## Candidates for a target band gap among crystals of space group Cm

This section searches 12 crystals of space group Cm for one with a band gap of 1.906 eV to within 0.070 eV, calculating the band gap of each candidate in turn with MS2 in VASP 6.6.1. The calculations used structures previously relaxed with PBE. The following table gives the mean atomic mass, known beforehand, for every candidate.

| candidate | mean atomic mass (u) |
|---|---|
| Al3GaB2P6 | 30 |
| Ga4Sb3As | 90 |
| GaInBSb3 | 93 |
| Al3Ga2InP6 | 43 |
| Al2GaInO6 | 33 |
| In6As5P | 91 |
| GaInN2 | 53 |
| SiGe11 | 69 |
| Al6As5P | 47 |
| Hf5Nb | 164 |
| In2AsP | 84 |
| Al3Ga3Bi2SbAs3 | 88 |

In earlier results for crystals of space group Cm, mean atomic mass and band gap mostly move in opposite directions, with a higher mean atomic mass corresponding to a smaller band gap. Candidates are chosen accordingly.

The search begins with Al2GaInO6, for which the calculated band gap is 2.366 eV.

Since the result exceeds the target, the search turns to GaInN2, whose mean atomic mass is higher, at 53 u. Its result is 0.318 eV.

A straight line through the previous two results gives a mean atomic mass of about 37 u for the target. Next is Al3Ga2InP6 (43 u), the nearest remaining, with 1.875 eV.

This is within the tolerance of the target, so this crystal is the one sought.